**Finding the pressure that gives Mg7ZnO8 (P2/m) a target density**

Question: at which pressure does the density of Mg7ZnO8 (P2/m) reach 4.009 g/cm³, within 0.006 g/cm³? Calculations with SevenNet-0 in SevenNet 0.13.0 answer it. Runs are possible only at 0, 1.5, 3 and 4.5 GPa.

First run at 3 GPa: 3.970 g/cm³.
Pressure raises the density. With the current value too low, the next setting is 4.5 GPa, which yields 4.009 g/cm³.
The result is within tolerance, which ends the search after two runs.